Finding the thickness of a film with (0001) faces at which LiNbO3 (R-3) reaches a target electron affinity

This search varies the thickness of a film with (0001) faces for LiNbO3 (R-3) until its electron affinity comes within 0.002 eV of 2.926 eV. Each run uses PBE in CP2K. A prior relaxation with PBEsol supplies the structures used here. Runs are possible only at 4.7, 9.5, 14.2 and 18.9 Å.

The first try uses 18.9 Å and yields 2.933 eV. The opening run takes an extreme setting. Its value comes out too high, so only the settings on one side stay in play. Next is 14.2 Å, which gives 2.927 eV. The value falls within the tolerance. No further run is needed.